LiInCuS3 (Imm2): finding the pressure that gives the wanted mean nearest-neighbour distance

The task: find the pressure at which LiInCuS3 (Imm2) has a mean nearest-neighbour distance of 2.338 Å, within 0.002 Å. We use PET-OMAD-S in UPET for each run. Pick from 0, 1.5, 3, 4.5 and 6 GPa. Those are the only settings we can run.

At 0 GPa, the first run gives 2.355 Å. With the value too high, we look to what we know: pressure usually brings the atoms closer together. This points to 3 GPa, which gives 2.334 Å. One result at 0 GPa and one at 3 GPa bracket the target. So we go to 1.5 GPa, in between. It gives 2.344 Å. Neither 1.5 GPa nor 3 GPa gives a result within the tolerance. These two settings sit next to each other, and 2.338 Å lies between what they give. So there is no setting left to try. The nearest result comes from 3 GPa: 2.334 Å. Joining the two results with a straight line gives about 2.4 GPa for the target.